Target: a density of 7.3 g/cm³ for Cd3Te2Se (P-3m1), within 0.1 g/cm³. Variable: pressure. Method: PBEsol in Quantum ESPRESSO. The available settings are limited to 0, 1.5, 3 and 4.5 GPa.

The search begins at 1.5 GPa, with a result of 7.5 g/cm³.

The last result was too high. Given that pressure raises the density, 0 GPa is chosen next. It yields 7.3 g/cm³. This meets the target of 7.3 g/cm³ within tolerance, so no further runs are needed.